The question is at which share of Nb replaced by V the volume per atom of TaNb5N6 (P-62m) reaches 9.47 Å³, within 0.07 Å³. I answered it with calculations using r2SCAN in VASP. As for the grid, it covers 0, 20, 60, 80 and 100 % and nothing in between, since no other settings could be run.

The first run, at 0 %, gives 10.66 Å³. With the first run at the end of the range already too high, the search could only move one way. Running 60 % gave 9.65 Å³. Linearly, the last two runs point to about 71 %. I used 80 %, the nearest setting, and got 9.28 Å³. Neither 60 % nor 80 % gets within tolerance, although 9.47 Å³ lies between their results and no setting sits between them. Best of the two is 60 % with 9.65 Å³. Linear interpolation suggests the target corresponds to about 70 %.